Goal: the strain along [110] under uniaxial stress where BP (zinc blende)'s density comes to 3.048 g/cm³, within 0.005 g/cm³. Calculations are done with r2SCAN+D3(BJ)-ATM in the unnamed plane-wave code. We can run the calculation at -2, -1, 0, +1 and +2 % only.

We begin at +2 % and get 2.954 g/cm³. The value so far is too low. We know that stretching a crystal usually lowers its density. So the next setting is 0 %. It gives 3.000 g/cm³. A straight line through the last two runs reaches the target at about -2.1 %. The nearest available setting is -2 %. It gives 3.048 g/cm³. The result is close enough to 3.048 g/cm³. The search ends after three runs.